The question here is which strain along [001] under uniaxial stress brings the volume per atom of BaTiO3 (cubic perovskite) to 13.19 Å³, within 0.01 Å³. We answer it with PBE calculations in Quantum ESPRESSO 7.5. Results can be obtained for -1, 0, +1 and +2 % and nothing in between.

To begin with, a run at 0 % gives 13.06 Å³. The value so far is too low. Since stretching a crystal usually gives it more volume, the next setting to try is +1 %, which gives 13.12 Å³. The last two runs, joined by a straight line, reach the target at roughly +2.2 %. So the next run is at +2 %, the nearest setting available, giving 13.19 Å³. This is close enough to the target of 13.19 Å³, and the search stops.